Using optB88-vdW in CP2K, we calculate the ionisation energy of 9 films with (11-20) faces one at a time until we find one that reaches 7.5 eV within 0.1 eV. The starting point for these calculations was a set of structures already relaxed with PBEsol.

Earlier calculations provide the band gap for each of the candidates, and we collect these values in the table that follows.

| candidate | crystal structure | film | band gap (eV) |
|---|---|---|---|
| Ga2PN(11-20) | R3m | 7.0 Å | 1.0 |
| HfTeO(11-20) | P3m1 | 3.5 Å | 2.1 |
| GaBSb2(11-20) | P3m1 | 4.0 Å | 0.9 |
| Al3Ga2B5N10(11-20) | – | 7 Å, Ga at the surface | 2.0 |
| Ga3In2As5(11-20) | R3m | 6.2 Å | 0.3 |
| KLuF4(11-20) | R-3m | 3.9 Å | 5.9 |
| Ga5As4P(11-20) | R3m | 7.9 Å | 1.0 |
| SrAlGeH(11-20) | P3m1 | 8.5 Å | 0.6 |
| SiGe2Sn(11-20) | R3m | 6.2 Å, H-capped | 1.4 |

Within films with (11-20) faces, earlier results show that a higher ionisation energy is mostly found together with a larger band gap, and we let this guide the choice. We start with HfTeO(11-20), whose ionisation energy comes out as 6.0 eV. To raise the result, a candidate with a larger band gap is selected: KLuF4(11-20) (5.9 eV), giving 7.5 eV. Since this is within the tolerance of the target, this crystal is the one we were looking for.